This section searches 12 crystals of 5 elements for an effective electron mass of 0.90 mₑ, within 0.02 mₑ. Calculations are done individually with the unnamed code, using PBEsol. Values of band gap for each candidate, from earlier calculations, are listed below.

| candidate | structure | band gap (eV) |
|---|---|---|
| Sr2CaGa3Ge3H3 | R3 | 0.366 |
| AlGa4InAs3P3 | P1 | 0.874 |
| Al3GaGeSb2Te | Cm | 0.630 |
| YSc3Al4In4N12 | P3m1 | 1.604 |
| ZnGa2CdCu2S6 | P1 | 0.451 |
| SiGeSnCO8 | Imm2 | 2.080 |
| ScAlGa4In2O12 | P1 | 2.158 |
| LuScSiGeO7 | P1 | 4.505 |
| Al2GaCd3Sb3Te3 | Cm | 0.618 |
| Rb2Pb2IBr2Cl3 | Pmm2 | 1.599 |
| Sc2AlGaSiO8 | Cm | 3.585 |
| Zn2CdSn3Se3S3 | P31m | 0.456 |

Earlier results for crystals of 5 elements show that those with a larger band gap mostly have a larger effective electron mass. This guides the choice of candidates.

1. Starting with ZnGa2CdCu2S6, the result is 0.11 mₑ.
2. Below target. Next is Sc2AlGaSiO8, with a larger band gap (3.585 eV). Result: 0.91 mₑ.

The target is reached with Sc2AlGaSiO8 (0.91 mₑ), after two runs.